Which of 12 crystals of space group Pmmm has a degree of spin polarisation near the Fermi level of 42.35 %, within 2.00 %? To answer this, we run r2SCAN calculations in the unnamed plane-wave code, one candidate at a time. Before these calculations, we relax the crystal structures with PBE. Before the search, we collect the known mean atomic mass of every candidate in a table.

```
candidate  mean atomic mass (u)
Fe2Co3Ni3                  58.1
FeCoPd2                    81.9
Cr3FeC4                    32.5
CoAgPdPt                  117.1
CoNiPdPt                  104.8
MnCoNiPd                   69.7
Fe3CoNi2                   57.3
Ni2PdPt                   104.7
NbCr3C4                    37.1
Fe2Ni5Cu                   58.6
Fe2CoNi5                   58.0
Fe5Ni4Pt                   70.9
```

Among crystals of space group Pmmm, a higher mean atomic mass mostly goes with a higher degree of spin polarisation near the Fermi level, according to earlier results. This guides which candidate I pick next.

We start with Fe3CoNi2, whose degree of spin polarisation near the Fermi level comes out at 64.66 %.

With the result above the target, we turn to a lower mean atomic mass. The candidate Cr3FeC4 has a mean atomic mass of 32.5 u and gives 3.20 %.

Since the last value is too low, the next candidate is NbCr3C4, with a higher mean atomic mass of 37.1 u. We obtain 60.84 %.

For the target of 42.35 %, the rule and the results so far narrow the mean atomic mass to the range between 32.5 u and 37.1 u. None of the remaining candidates lies in that range, so the search finds no crystal. NbCr3C4's value of 60.84 % is the closest I obtain.